For Ti (hcp), the thickness of a film with (10-11) faces is varied until the density of states near the Fermi level is 1.480 states/eV per atom within 0.040 states/eV per atom. All runs use PBEsol in the unnamed code. Calculations can be run at 6.6, 11, 15.4 and 19.8 Å only.

At 6.6 Å the result is 2.114 states/eV per atom.

The result of the first run, made at an end of the range, is too high. Only settings on one side are left, and 15.4 Å comes next, giving 1.487 states/eV per atom.

This is within the tolerance. The search is complete after two runs.